This search aimed to find, among 12 crystals that contain silicon, one whose maximum zone-centre phonon frequency without LO shift came within 20 cm⁻¹ of 345 cm⁻¹. Each candidate was calculated in turn with SevenNet-l3i5 using SevenNet 0.13.0.

For each candidate, the mean nearest-neighbour distance from earlier calculations is collected in the table below.

| candidate | structure | mean nearest-neighbour distance (Å) |
|---|---|---|
| ZrCo6Si3Ge3 | P-6m2 | 2.4022 |
| Mn2CdNi4Si | R-3m | 2.4186 |
| Zr2SiGeO8 | Cmm2 | 1.8949 |
| ZrTiSi2 | Pmn2_1 | 2.5480 |
| RuSi | P2_13 | 2.3888 |
| Si5C7 | P3m1 | 1.7592 |
| HfSiO4 | I-4m2 | 1.8430 |
| Sr2SiO4 | I4/mmm | 2.0414 |
| SiGe5N8 | R-3m | 1.9295 |
| Ti3CoSi8 | Pm-3m | 2.3806 |
| Si3Sn4C | P3m1 | 2.4183 |
| Mn3Si | Fm-3m | 2.4404 |

In selecting candidates, I relied on the trend found earlier for crystals that contain silicon: those with a larger mean nearest-neighbour distance mostly showed a lower maximum zone-centre phonon frequency without LO shift. Starting with Sr2SiO4, the maximum zone-centre phonon frequency without LO shift was found to be 579 cm⁻¹. The value exceeded the target, and RuSi, whose mean nearest-neighbour distance of 2.3888 Å was larger, was calculated next. It gave 421 cm⁻¹. Since the result was too high, the next candidate was chosen with a larger mean nearest-neighbour distance. This was Mn2CdNi4Si (2.4186 Å), which gave 344 cm⁻¹. With this result the crystal being looked for had been found, after three runs.